# Search over biaxial strain in the (11-20) plane for a target minimum optical phonon frequency of SiGe3 (R3m)

Target: minimum optical phonon frequency of SiGe3 (R3m) equal to 68.7 cm⁻¹, within 0.4 cm⁻¹. The biaxial strain in the (11-20) plane needed is found from PBE calculations in CP2K 2026.2. Only the settings -2.4, -1.2, 0, +1.2 and +2.4 % are available for calculation.

A first run at +1.2 % gives 70.4 cm⁻¹.

This is too high. The direction is not known from one run, so a second run is made at 0 %. It gives 69.0 cm⁻¹. This is within the tolerance, and the search ends.